How I found the pressure for a chosen lattice parameter a in HfNi2Si2 (I4/mmm)

At what pressure does HfNi2Si2 (I4/mmm) reach a lattice parameter a of 3.65 Å, within 0.01 Å? I worked it out with PET-OMat-S calculations in UPET. Keep in mind that I can only compute at 0, 3, 6 and 9 GPa.

At 3 GPa the first calculation gives 3.70 Å.

At this point the value is too high. Since pressure usually shortens the lattice parameters, I moved to 9 GPa, which gave 3.65 Å.

This is close enough to 3.65 Å, so no further runs were needed.